Matching a target band gap within crystals that contain sulfur

The task is to find, among 9 crystals that contain sulfur, one with a band gap of 4.29 eV, to within 0.04 eV. Each candidate needs its own HSE03 calculation in VASP 6.6.1. The structures come from an earlier relaxation with r2SCAN+D3(BJ), not with the method used here.

For each candidate you already know the mean atomic mass, as listed here.

| candidate | mean atomic mass (u) |
|---|---|
| WSeS (P3m1) | 98.29 |
| ZrHf2Te5S (Cm) | 124.25 |
| Mo2TeSeS2 (P3m1) | 77.10 |
| BeS (P-3m1) | 20.54 |
| ZrHf2TeSe4S (Cm) | 102.64 |
| TaS2 (R-3m) | 81.69 |
| HfTiS4 (P2/m) | 59.10 |
| TiSn2Se5S (P3m1) | 79.13 |
| W4TeSe4S3 (P3m1) | 106.25 |

The choice follows a trend from earlier results for crystals that contain sulfur. Where the mean atomic mass is higher, the band gap is mostly smaller.

The search begins with Mo2TeSeS2. The calculation yields a band gap of 0.77 eV. The value is too low. Next is BeS, whose mean atomic mass of 20.54 u is lower, and the result is 4.28 eV. That matches the target of 4.29 eV, and the search ends after two runs.